Our aim was to tune the pressure until the lattice parameter a of AgBr (rock salt) came within 0.01 Å of 5.59 Å. All runs were done in SIESTA 5.4.2 with PBEsol. Our choice was restricted to the settings we could actually run, which were 0, 1.5, 3 and 6 GPa.

The run at 0 GPa comes out at 5.69 Å. Our current value is too high. From physics we expect that pressure usually shortens the lattice parameters. Following that, we chose 1.5 GPa, and it gave 5.64 Å. Drawing a straight line through the last two results puts the target near 3.0 GPa, so we ran the closest available setting, 3 GPa, and got 5.59 Å. This is close enough to 5.59 Å, and we are done after three runs.